Candidates come from a set of 9 crystals of space group I-43d, and PBE calculations in VASP 6.6.1 give the density of each in turn until one reaches 3.45 g/cm³, within 0.08 g/cm³. For all candidates, the mean atomic mass is available beforehand, as listed below.

```
candidate	mean atomic mass (u)
B3O4	13.78
Ge3P4	48.83
Sc4As3	57.80
C	12.01
Si3P4	29.74
SiC	20.05
Si3N4	20.04
Sn4Se3	101.68
B3As4	47.45
```

Among crystals of space group I-43d, a higher mean atomic mass mostly goes with a higher density, according to earlier results. The search uses this to choose among the candidates.

For the first candidate, Sc4As3, the calculation yields a density of 4.89 g/cm³.

To bring the result down toward the target, we choose a lower mean atomic mass: Si3N4 with 20.04 u, giving 3.41 g/cm³.

This meets the target of 3.45 g/cm³, and the search stops after two runs.